An electron affinity of 2.65 eV, within 0.07 eV, is looked for among 12 films that contain aluminium. Candidates are calculated singly with PBE in Quantum ESPRESSO. Values of band gap, known for each candidate from previous calculations, are summarised in the following table.

| candidate | crystal structure | film | band gap (eV) |
|---|---|---|---|
| Al5SbAs3P(11-20) | R3m | 8.2 Å | 1.0 |
| Al2AsP(11-20) | P3m1 | 9.9 Å | 1.7 |
| AlGa2B2P5(11-20) | R3m | 3.6 Å | 1.4 |
| Sc4AlInN6(010) | Pmmn | 9.4 Å | 1.2 |
| Al2In2AsP3(11-20) | – | 8 Å, As at the surface | 1.5 |
| Al3AsP2(010) | Imm2 | 11.8 Å | 1.1 |
| Al2Ga3P5(100) | I-4m2 | 3.9 Å | 2.0 |
| Al4Sb2AsP(11-20) | R3m | 4.2 Å | 1.7 |
| CsAlBr4(001) | Pnma | 10.3 Å | 4.3 |
| Al2Ga2SbP2N(11-20) | – | 8 Å, N at the surface | 1.3 |
| Al2Ga2SbAs3(11-20) | R3m | 8.3 Å | 1.0 |
| AlIn2As2P(010) | Cm | 6.3 Å | 0.6 |

Previous calculations on films that contain aluminium mostly show a smaller electron affinity for those with a larger band gap. The search was guided accordingly. For Al3AsP2(010), the first candidate, an electron affinity of 4.40 eV is calculated. Since the value is too high, a larger band gap is looked for. Al2Ga3P5(100) (2.0 eV) is chosen and gives 3.74 eV. The value lies above the target, and a candidate with a larger band gap is taken: CsAlBr4(001) (4.3 eV), which gives 2.68 eV. With this, the sought crystal is found, and no further candidates were calculated.